For Zn3HgS4 (Pm), which pressure gives a volume per atom of 20.9 Å³, to within 0.1 Å³? Calculations with PBE+D3, run in SIESTA, will tell us. The runs are restricted to 0, 1.5, 3, 4.5 and 6 GPa, and no other settings can be used.

A first run at 0 GPa yields 21.3 Å³. The current value is too high, and pressure lowers the volume per atom. This points towards 1.5 GPa, where the result is 20.8 Å³. This is within the tolerance, so the search stops here.